Which of 13 films that contain sulfur has an electron affinity of 1.250 eV, within 0.100 eV? We calculate the electron affinity with PBE0@PBE in GPAW 26.7.0, one candidate at a time. The atomic positions and cell shapes had already been relaxed with PBEsol, not with the method used for these calculations.

From earlier calculations we already know the band gap of every candidate, as the following table shows.

```
candidate        crystal structure    film  band gap (eV)
CdS(10-10)                wurtzite  10.7 Å          3.089
Zn2SeS(10-10)               P6_3mc  10.1 Å          3.455
BaS(110)                 rock salt  11.4 Å          3.311
RbSO2F(001)                 P2_1/m  13.6 Å          6.463
Rb2S(010)                     Pnma   5.0 Å          2.649
ZnS(10-10)                wurtzite   9.8 Å          4.261
BaSeS3(001)                 P2_1/m  13.6 Å          2.719
Ge3TeSeS(11-20)               P3m1   5.9 Å          1.591
GaInTeS(100)                Pmn2_1   8.2 Å          1.629
Pb3SeS2(110)                I4/mmm  11.9 Å          2.168
LiGaS2(010)                 Pna2_1   3.9 Å          5.003
Zn4SeS3(010)                    Cm   3.8 Å          4.909
Li3PS4(100)                  I-42m  11.1 Å          4.176
```

For films that contain sulfur, earlier results suggest that the electron affinity is mostly smaller where the band gap is larger. We use this as a guide. The search begins with GaInTeS(100), for which the electron affinity is 4.504 eV. Since the result is above the target, the next candidate should have a larger band gap. We choose RbSO2F(001) (6.463 eV), which gives 1.272 eV. That is within the tolerance, so the search ends with this crystal.